Tuning the maximum zone-centre vibration frequency of InAs (zinc blende) by share of As replaced by P

The task is to determine the share of As replaced by P that brings the maximum zone-centre vibration frequency of InAs (zinc blende) to 312.4 cm⁻¹, allowing a deviation of 1.0 cm⁻¹. Each run is a PBEsol calculation in VASP. Consider only 0, 25, 50, 75 and 100 %, since runs at any other setting are not possible here.

The first run, at 75 %, gives 309.8 cm⁻¹. This is too low. One run does not show which direction raises the value, so a second run is made at 25 %. It gives 292.8 cm⁻¹. The last step went the wrong way. The next run is therefore at 100 %, on the other side, and gives 317.2 cm⁻¹. The settings 75 % and 100 % are neighbours, and the target 312.4 cm⁻¹ lies between their results, but neither result is within the tolerance. The closer of the two is 75 %, with 309.8 cm⁻¹. Linear interpolation between the two results reaches the target at about 84 %.

For reference, every run is collected in the following table, in order of execution.

```
share replaced (%),max. vibration at Γ (cm⁻¹)
75,309.8
25,292.8
100,317.2
```